Our task is to find, among 13 crystals of four elements, a crystal whose minimum direct gap equals 0.60 eV within 0.09 eV. Calculations with vdW-DF-cx in SIESTA are carried out for one candidate at a time.

Earlier work has established the volume per atom of all candidates. The values are as follows.

| candidate | structure | volume per atom (Å³) |
|---|---|---|
| Ba2CuO2F | R-3m | 21.5 |
| SrCaNF | R3m | 17.0 |
| HgPbTeSe | R3m | 36.8 |
| Ga3InSe3S | P3m1 | 25.1 |
| ZrSnPb2O6 | Pmm2 | 14.4 |
| Sr2TiSnO6 | P4/mmm | 12.8 |
| ZnCdSeS | P3m1 | 23.6 |
| ZnBe3Te2S2 | R3m | 19.7 |
| Ca2GaCuTe4 | I-42m | 34.5 |
| CuAuIBr | Pmm2 | 28.7 |
| ZnSnSeS | R3m | 27.9 |
| Mg5Zn3Se7S | R3m | 25.3 |
| CuAuICl | Pmm2 | 26.9 |

The choice is guided by a tendency seen in earlier results for crystals of four elements: a larger volume per atom mostly goes with a smaller minimum direct gap.

1. The search starts at ZnBe3Te2S2, whose calculated minimum direct gap is 2.00 eV.
2. As the result is too high, we proceed to CuAuIBr, whose volume per atom of 28.7 Å³ is larger. The calculation gives 0.18 eV.
3. A straight line through the last two results puts the target at a volume per atom of about 26.6 Å³. Of the remaining candidates, CuAuICl comes nearest (26.9 Å³), and it gives 0.20 eV.
4. This is too low, so a crystal with a smaller volume per atom is taken next: Ga3InSe3S, with a volume per atom of 25.1 Å³. It gives 0.56 eV.

The result matches the target of 0.60 eV within the tolerance, so this is the crystal we were looking for.